## Tuning the lattice parameter c of WMoBr2N2 (P-6m2) by pressure

The aim is to find the pressure at which the lattice parameter c of WMoBr2N2 (P-6m2) reaches 10.367 Å, within 0.030 Å. This is determined by calculations with PBE+D3(BJ) in VASP. Results may be obtained at 0, 5, 10, 15 and 20 GPa, but not at intermediate or other settings.

Starting at 0 GPa, the calculation gives 10.908 Å. At this stage the result was too high. It is known that pressure usually shortens the lattice parameters. Accordingly, the search moved to 10 GPa, where the calculated value was 10.508 Å. Drawing a straight line through the two latest results gives about 13.5 GPa for the target. The run is made at 15 GPa, the nearest available setting, and yields 10.374 Å. This satisfies the tolerance. In total the search comprised three runs.